### Na2Se (antifluorite): finding the biaxial strain in the (001) plane that gives the wanted mean nearest-neighbour distance

Runs with PBEsol in VASP 6.6.1 are used to pin down the biaxial strain in the (001) plane at which the mean nearest-neighbour distance of Na2Se (antifluorite) equals 2.9399 Å, to within 0.0020 Å. Runs can only be done at 0, +1, +2 and +3 %. Nothing in between is available.

Starting at 0 %, the result is 2.9279 Å. Because stretching a crystal usually moves its atoms apart, and the current value is too low, +1 % is the setting to try next. It gives 2.9411 Å. Inside the tolerance, so no further runs are needed. Two runs in all.